Goal: among 14 crystals of space group Cm, find one whose band gap is 3.257 eV within 0.100 eV. Method: LDA calculations in GPAW, one candidate after another. The crystal structures were relaxed beforehand with a different method, PBEsol.

The table below lists the mean atomic mass of each candidate, which is already known.

```
candidate	mean atomic mass (u)
LiTaNbAgTe6	115
ScAlGa2O6	31
Sc3Al2InN6	32
Ga5In2Sb5P2	89
Al5Ga3N8	29
Ge2SnC3	50
Al2Ga3InAs6	69
LiCo2S2O2	32
InSbTe2S	105
HfCdO3	68
BaZr2PbO6	62
Mg2Al3GaO8	23
MgMnTeSe	71
Ga3SbPN	63
```

Among crystals of space group Cm, a higher mean atomic mass mostly goes with a smaller band gap, as earlier results show. We use this to choose among the candidates. The first calculation is for LiCo2S2O2 and gives 0.000 eV. The value is short of the target, so a crystal with a lower mean atomic mass comes next. For Mg2Al3GaO8, with 23 u, the result is 3.381 eV. From the last two results, a straight line points to a mean atomic mass near 23 u. Al5Ga3N8 is nearest among those left, with 29 u, and gives 3.359 eV. The result is above the target. The next choice is a crystal with a higher mean atomic mass: ScAlGa2O6, at 31 u. It gives 3.326 eV. This result is within the tolerance, so this is the crystal being sought.